It was to be determined which of 8 crystals of space group R-3m that contain oxygen has a band gap of 0.50 eV within 0.09 eV. Candidates were calculated one after the other using Elk at the PBE level. The following table lists the candidates together with their known mean atomic mass.

```
candidate  mean atomic mass (u)
LaAgO2                    69.69
KBiO2                     70.02
Rb2O                      62.31
CsBiO2                    93.47
Cs2O                      93.94
MgZnO2                    30.42
NaLuO2                    57.49
RbBiO2                    81.61
```

Since, for crystals of space group R-3m that contain oxygen, a higher mean atomic mass has mostly been accompanied by a smaller band gap in earlier results, candidates are chosen with this in view.

CsBiO2 was calculated first, yielding a band gap of 0.79 eV.

The value exceeds the target. Accordingly, Cs2O, whose mean atomic mass is higher at 93.94 u, was calculated next and yielded 0.55 eV.

This crystal is therefore the one that was sought, and the search is ended.